Goal of this workflow: a lattice parameter c of 11.52 Å (within 0.01 Å) for Zn3SnO4 (P3m1), reached by adjusting the pressure. Each run is a PET-OMat-S calculation in UPET. You can choose from 0, 2, 4 and 8 GPa. Other settings cannot be run.

The first run, at 4 GPa, gives 11.48 Å. The current result is too low. It is known that pressure usually shortens the lattice parameters, so the search continues with 0 GPa. This gives 11.60 Å. A linear estimate from the last two runs suggests 2.7 GPa. The nearest setting on offer is 2 GPa, and it gives 11.53 Å. This is within the tolerance of the target, so the search stops here.

All runs are summarised in the following table, kept in the order in which they ran.

```
pressure (GPa)	c (Å)
4	11.48
0	11.60
2	11.53
```